### Search over thickness of a film with (111) faces for a target band gap of Cu2O (Pn-3m)

Calculations with r2SCAN in VASP 6.6.1 are used to find the thickness of a film with (111) faces at which the band gap of Cu2O (Pn-3m) comes to 0.95 eV, within 0.01 eV. Only the settings 4.8, 7.2, 9.7 and 12.1 Å are available for the runs.

A first run was made at 7.2 Å, giving 0.75 eV. This value is too low, and from a single run the direction of the correction cannot be told, so a second run was made at 9.7 Å. It gave 0.70 eV.

The next run was made on the other side, at 4.8 Å, because the last step had gone the wrong way. It gave 0.94 eV. With 0.94 eV at 4.8 Å, the target is reached within the tolerance after three runs.

The runs reported so far are collected in the following table, in the order in which they were made.

<table>
<tr><th>thickness (Å)</th><th>band gap (eV)</th></tr>
<tr><td>7.2</td><td>0.75</td></tr>
<tr><td>9.7</td><td>0.70</td></tr>
<tr><td>4.8</td><td>0.94</td></tr>
</table>